This study seeks the strain along [100] under uniaxial stress that brings the uniaxial stress of Si5GeN8 (Pm) to 2.096 GPa, within 0.400 GPa, by means of PBEsol calculations with VASP. Runs could be performed exclusively at -1.5, -0.75, +0.75 and +1.5 %, and no intermediate settings were considered.

At -0.75 %, the first result is -2.064 GPa. The value obtained so far is too low. Since more stretching needs more tensile stress, the next run used +0.75 %, which gave 2.099 GPa. The value thus meets the target of 2.096 GPa within the stated tolerance, and the search ends here after two runs. From the interpolated results, exactly 2.096 GPa corresponds to a setting of about +0.749 %.